### Determination of the biaxial strain in the (001) plane at which Hg3Bi2S2Cl8 (C2/m) attains a target minimum direct gap

To locate the biaxial strain in the (001) plane giving a minimum direct gap of 2.845 eV (within 0.006 eV) for Hg3Bi2S2Cl8 (C2/m), a series of LDA calculations was run in PySCF 2.15.1. Prior to these calculations, the structures were relaxed with r2SCAN+D3(BJ). The grid of settings comprised -3, -2, -1 and 0 % only.

The initial setting was -2 %, giving 2.878 eV. As the first result lay above the target and its dependence on the setting was not yet known, the next run was made at -3 %. This gave 2.913 eV.

From the last two points, a linear estimate put the target at roughly -1.1 %. The closest setting, -1 %, was used next and gave 2.843 eV. With 2.843 eV at -1 %, the target was reached after three runs.